The share of Sc replaced by Al at which Sc3GaO6 (R3) reaches a chosen formation energy

Problem: find the share of Sc replaced by Al for which the formation energy of Sc3GaO6 (R3) is -3.07 eV/atom, within 0.02 eV/atom. Method: calculations with PBEsol, carried out in VASP. Runs are possible at 0, 33.3, 66.7 and 100 % and at no other setting.

The first run, at 0 %, gives -3.19 eV/atom. Next comes 33.3 %, which gives -3.06 eV/atom. It is chosen because the first run, made at the extreme setting, gave a value that was too low, so only settings on the opposite side are left to try. Since this value lies within the tolerance, no further run is needed.